**Finding the biaxial strain in the (001) plane that gives GaIn2As3 (I-4m2) a chosen volume per atom**

For GaIn2As3 (I-4m2), the volume per atom depends on the biaxial strain in the (001) plane. The search seeks a volume per atom of 26.9 Å³, within 0.1 Å³. The calculations use GPAW 26.7.0 with PBE. Runs can be made at -2.4, -1.6, -0.8 and 0 % only.

The first run, at 0 %, gives 27.5 Å³. So far the value was too high. The search moved to -0.8 % because stretching a crystal usually gives it more volume. This run gave 27.3 Å³. By a linear estimate, the target lies at about -2.40 %. The run is made at -2.4 %, the nearest possible setting. It yields 26.9 Å³. The result lies within the tolerance. No further runs were needed.